# What strain along [010] under uniaxial stress gives ZrHfSe2S2 (Pm) the density we are after

Calculations with PBE+D3(BJ), run in VASP, are used to find the strain along [010] under uniaxial stress that brings the density of ZrHfSe2S2 (Pm) to 5.921 g/cm³, allowing 0.004 g/cm³ either way. Only certain settings are open to the calculations here, namely 0, +0.8, +1.6 and +2.4 %.

The opening run is made at +1.6 % and returns 5.862 g/cm³.
Because stretching a crystal usually lowers its density, a value that is too low points towards +0.8 %. Running that setting yields 5.891 g/cm³.
Drawing a straight line through the two most recent results puts the target near -0.03 %. We run at 0 %, the closest setting on offer, and get 5.921 g/cm³.
That is within the tolerance, so the search stops here.